Target: a change in volume per atom of 4.2 %, within 0.2 %. Candidates: 15 point defects in crystals that contain nitrogen. Method: PBE in the unnamed code, one calculation at a time.

Earlier calculations give the distance to the site's neighbours of each candidate:

```
candidate    crystal structure                      defect  mean distance to neighbours (Å)
TaNbN2                    Imm2                       25% B                             2.27
Ga2In2AsPN2                 Pm  Si-doped, cell of 24 atoms                             2.37
Hf3ZnN                    Cmcm   O-doped, cell of 30 atoms                             2.29
Cd2Co3Cu3N2              P-4m2                    8.33% Mn                             1.91
ScInN2                  P4/mmm   C-doped, cell of 32 atoms                             2.31
GaInSbN                    R3m  Co-doped, cell of 28 atoms                             1.79
Sc2InN3                   Immm  Ge-doped, cell of 30 atoms                             2.55
GaInN2                    R-3m  Ge-doped, cell of 28 atoms                             2.11
Ca2Mg4AsN3                  Cm  La-doped, cell of 30 atoms                             2.82
Nb2CN                     Imm2  Cl-doped, cell of 32 atoms                             2.40
NbVN2                     Pmm2  Ni-doped, cell of 32 atoms                             2.24
AlGaAsN                   Pmm2  Si-doped, cell of 32 atoms                             2.49
AlGaIn2N4                   Pm  As-doped, cell of 32 atoms                             2.43
Ta2VN3                      P3                    8.33% Ti                             2.15
Ti3Si3N8                   P-6  Ga-doped, cell of 42 atoms                             1.94
```

For point defects in crystals that contain nitrogen, a larger distance to the site's neighbours mostly goes with a larger change in volume per atom. We use this to pick the next candidate. The search begins with Cl-doped Nb2CN, whose change in volume per atom is 2.6 %. Too low. Next comes a crystal with a larger distance to the site's neighbours, Si-doped AlGaAsN (2.49 Å). Result: 4.3 %. The result is within the tolerance. The search ends with this crystal.